Which of these 9 crystals with the cubic perovskite structure has a lattice parameter a of 3.96 Å, within 0.08 Å? We find out by calculating one candidate after another with PBE+D3(BJ) in VASP 6.6.1.

Each candidate with its mean atomic mass, which we already have:

```
candidate  mean atomic mass (u)
CsTlCl3                      89
CsTlI3                      144
LiMgF3                       18
CsMgF3                       43
RbSnBr3                      89
NaMgF3                       21
CsTlBr3                     115
CsTlF3                       79
KMgF3                        24
```

In earlier results for crystals with the cubic perovskite structure, mean atomic mass and lattice parameter a mostly rise together: a higher mean atomic mass, a larger lattice parameter a. That tells us where to look.

Starting with CsTlCl3, we get a lattice parameter a of 5.52 Å.

Too high, so we go to a lower mean atomic mass: LiMgF3 (18 u), which gives 3.87 Å.

A straight line through the last two results puts the target at a mean atomic mass of about 22 u. Of the candidates left, NaMgF3 comes nearest, at 21 u, and gives 3.91 Å.

That fits, so the search stops with this crystal after three runs.